Share of P replaced by As as a control on the volume per atom of In2SbP (P3m1)

I now ask what share of P replaced by As brings the volume per atom of In2SbP (P3m1) to 30.2 Å³, allowing a tolerance of 0.1 Å³. To find out, I carried out a series of PET-OMAD-S calculations in UPET. Calculations are available only at the following settings: 0, 25, 50, 75 and 100 %.

The run at 100 %, with which I began, gives 31.4 Å³. I began at one end of the range of settings, and the result there was too high. All remaining candidates lie on the opposite side, so the second run uses 75 %. It gives 31.0 Å³. Drawing a straight line through the two most recent points, I expect the target at about 25 %. The nearest setting I can use is 25 %, giving 30.2 Å³. The result falls within the tolerance, and three runs were enough to reach it.